This search covers 12 crystals of four elements. The goal is a mean nearest-neighbour distance of 2.4809 Å, within 0.0400 Å. Candidates are calculated one at a time with vdW-DF-C09 in SIESTA. Each candidate comes with a known mean atomic mass. Here are the values.

```
candidate	mean atomic mass (u)
VWTe2S2 (P3m1)	92.35
TiGe4SnO12 (C2)	36.06
Ge2Sb2Te4S (R3m)	103.47
MgGa2SiO6 (P-6m2)	28.78
Sc3TiAl2O9 (P4/mmm)	25.38
InAg7AuPb (Pm)	127.41
SbAsTe2Se (R3m)	106.17
Al3InBP5 (Cm)	36.14
Ba2ZrTiO6 (Fm-3m)	50.97
Al7InAs3P5 (Cm)	42.71
Ba2ZrTiO6 (P4mm)	50.97
Ga2In4Sb5P (P3m1)	103.21
```

Among crystals of four elements, a higher mean atomic mass mostly goes with a larger mean nearest-neighbour distance. This is known from earlier results. It guides the choice of candidates.

We start with Al3InBP5. The result is 2.2467 Å. We are below the target. Next is Ba2ZrTiO6 (P4mm), with a higher mean atomic mass of 50.97 u. Its result is 2.1418 Å. The value for Ba2ZrTiO6 (P4mm) is further from the target than before. The mean atomic mass alone does not decide the outcome. We keep searching. We are below the target. Next is VWTe2S2, with a higher mean atomic mass of 92.35 u. Its result is 2.5052 Å. This crystal meets the tolerance. The search ends after three runs.